### Screening of crystals that contain magnesium for a target longitudinal speed of sound

Which of 10 crystals that contain magnesium has a longitudinal speed of sound of 3.487 km/s within 0.070 km/s? To answer this, the longitudinal speed of sound was calculated candidate by candidate using PET-OMat-S in UPET 0.3.1. The candidates and their known values of mean atomic mass are given in the table below.

```json
[
  {"candidate": "SrEuMg4Sb4", "structure": "P2/m", "mean atomic mass (u)": 82.4},
  {"candidate": "MgZn5Te3Se3", "structure": "P3m1", "mean atomic mass (u)": 80.9},
  {"candidate": "MgZnMo2O8", "structure": "P2", "mean atomic mass (u)": 34.1},
  {"candidate": "Mg3Zn2CdTe6", "structure": "Cm", "mean atomic mass (u)": 90.1},
  {"candidate": "MgMn6Ge5Sn", "structure": "P-6m2", "mean atomic mass (u)": 64.3},
  {"candidate": "MgCdS2", "structure": "P-4m2", "mean atomic mass (u)": 50.2},
  {"candidate": "MgAu", "structure": "CsCl type", "mean atomic mass (u)": 110.6},
  {"candidate": "MgZn2Se2S", "structure": "Cmc2_1", "mean atomic mass (u)": 57.5},
  {"candidate": "RbNdMgHg", "structure": "F-43m", "mean atomic mass (u)": 113.7},
  {"candidate": "K4MgAsP", "structure": "R3m", "mean atomic mass (u)": 40.9}
]
```

Among crystals that contain magnesium, a higher mean atomic mass has mostly gone with a lower longitudinal speed of sound in earlier results, and the selection was made accordingly. The calculation for MgZn5Te3Se3, taken first, yields 3.818 km/s. The result is too high. The next candidate, Mg3Zn2CdTe6, has a higher mean atomic mass (90.1 u) and gives 3.511 km/s. The result matches the target of 3.487 km/s within the tolerance, so this is the crystal sought.